### Selection from crystals of three elements by minimum direct gap

Candidates: 14 crystals of three elements. Target: a minimum direct gap of 3.22 eV, within 0.10 eV. Method LDA, code GPAW, one candidate per run. Structure relaxation was done separately, with r2SCAN, before these calculations. Each candidate's mean atomic mass is available in advance, as listed here.

```
candidate,mean atomic mass (u)
PbZrO3 (Pbam),69
PbZrO3 (Pnma),69
Si3SnO8 (P3m1),28
SiGeO4 (Pnc2),27
InBO3 (R-3c),35
YTaO4 (P2/c),56
CaHfN2 (R-3m),62
AlGa4As5 (R3m),68
La2Sn2O7 (Fd-3m),57
Li3PS4 (I-42m),23
Pb8Se5S3 (Pmmm),134
Si4GeC5 (P3m1),25
Zn6Te5S (P-4m2),89
K2CO3 (C2/c),23
```

Earlier results for crystals of three elements show that those with a higher mean atomic mass mostly have a smaller minimum direct gap. This guides the choice. Starting with Pb8Se5S3 gives a minimum direct gap of 0.16 eV. The result falls short of the target. Next is a crystal with a lower mean atomic mass, La2Sn2O7 (57 u), which gives 2.80 eV. From the last two points, a linear estimate points to a mean atomic mass of roughly 45 u. InBO3, with 35 u, is the nearest candidate left. Its result is 3.23 eV. This is the crystal that was looked for, after three runs.